At which strain along [010] under uniaxial stress does the volume per atom of Ge2Bi2Te5 (Cm) come to 32.153 Å³, within 0.050 Å³? This is determined here with PBEsol calculations carried out in CP2K. Runs can be carried out only at -3, -2, -1 and 0 %, so the answer has to be found among these settings.

As a starting point, a run at 0 % yields 32.551 Å³. Stretching a crystal usually gives it more volume, as is known from physics. With the current value too high, this fixes the side on which the next setting lies, and -2 % was therefore run. Its result was 32.009 Å³. A linear estimate from the last two points puts the target at roughly -1.5 %. The next run is therefore made at -1 %, the nearest available setting, and gives 32.273 Å³. The search ends without a setting that meets the target of 32.153 Å³. It lies between the results of -2 % and -1 %, two neighbouring settings, and neither is close enough. The nearer one is -1 %, which gives 32.273 Å³. Joining the two results by a straight line, one would expect to reach the target at about -1.5 %.